We searched 14 crystals of four elements for a crystal whose band gap equals 5.0 eV to within 0.2 eV, calculating one candidate at a time with HSE03 in the unnamed code. The geometries used here were taken from earlier relaxations with PBEsol. For all candidates, the mean atomic mass had been determined previously. The values are listed below.

```json
[
  {"candidate": "Tl2AgAuO4 (P-6m2)", "mean atomic mass (u)": 97},
  {"candidate": "AlIn4As2P3 (R3m)", "mean atomic mass (u)": 73},
  {"candidate": "Sc2InBN4 (R-3m)", "mean atomic mass (u)": 34},
  {"candidate": "GaGeSbTe4 (I-4m2)", "mean atomic mass (u)": 111},
  {"candidate": "Ga3SbAsN (P3m1)", "mean atomic mass (u)": 70},
  {"candidate": "TiSnPb2O6 (P2_1/c)", "mean atomic mass (u)": 68},
  {"candidate": "Sr2ZrSnO6 (Fm-3m)", "mean atomic mass (u)": 48},
  {"candidate": "Mg2TiSiO6 (R3)", "mean atomic mass (u)": 22},
  {"candidate": "Zn4SiGeO8 (I-4)", "mean atomic mass (u)": 35},
  {"candidate": "AlGaSb4As6 (P3m1)", "mean atomic mass (u)": 86},
  {"candidate": "Ag2As2Te3S3 (Cm)", "mean atomic mass (u)": 84},
  {"candidate": "Ba2HfTiO6 (Pmm2)", "mean atomic mass (u)": 60},
  {"candidate": "GeSnPb2Se4 (P4/mmm)", "mean atomic mass (u)": 115},
  {"candidate": "B3PC6N2 (P1)", "mean atomic mass (u)": 14}
]
```

Earlier results for crystals of four elements showed that those with a higher mean atomic mass mostly had a smaller band gap. This guided the choice of candidates. The first candidate was Ba2HfTiO6, for which the band gap came out as 3.7 eV. As the last result was too low, the search moved to a lower mean atomic mass and took Zn4SiGeO8 (35 u), giving 4.0 eV. The result was too low, so a crystal with a lower mean atomic mass was chosen next: Mg2TiSiO6, with a mean atomic mass of 22 u. It gave 5.0 eV. This crystal was therefore the one sought, and the search ended.